This search concerns KTaO3 (cubic perovskite). We want the biaxial strain in the (001) plane at which its in-plane stress is 7.6 GPa, within 0.8 GPa. All runs use PBEsol in Quantum ESPRESSO. Pick the setting from this list: -1.6, -0.8, +0.8 and +1.6 %. Other values cannot be run.

The first run is at −0.8 %. It gives −4.3 GPa. The value so far is too low. Since more stretching needs more tensile stress, we move to +0.8 %. It gives 3.9 GPa. A straight line through the last two points crosses the target near +1.52 %. The closest setting we can run is +1.6 %. It gives 7.4 GPa. That meets the target of 7.6 GPa. No more runs are needed.